This search finds the biaxial strain in its plane that gives InSbTe3 (single layer) a band gap of 0.33 eV, within 0.01 eV. Each run is a PW91 calculation in FLEUR. The crystal structures were relaxed beforehand with PBEsol. No setting other than -1.5, -0.75, 0, +0.75 and +1.5 % can be run.

A first calculation at 0 % returns 0.29 eV.
Below the target, and with one run the way to go is unclear. The run at +1.5 % gives 0.38 eV.
A straight line through the last two runs reaches the target at about +0.67 %. The nearest available setting, +0.75 %, gives 0.33 eV.
At +0.75 %, the value of 0.33 eV meets the target of 0.33 eV. The search took three runs.